The target was a volume per atom of 9.53 Å³, within 0.01 Å³, for Ti4VCN4 (R3m), to be reached by choosing the strain along [0001] under uniaxial stress. The calculations were done with PBE in VASP 6.6.1. The settings open to the runs were limited to -1, -0.5, 0, +0.5 and +1 %.

The first calculation was done at +1 % and gave 9.55 Å³. At this point the result was too high. It is known that stretching a crystal usually gives it more volume, so the search moved to 0 %. This gave 9.50 Å³. The straight line through the two latest points met the target at about +0.60 %. At +0.5 %, the nearest available setting, the result was 9.53 Å³. That value was close enough to 9.53 Å³, and the search stopped there, having taken three runs.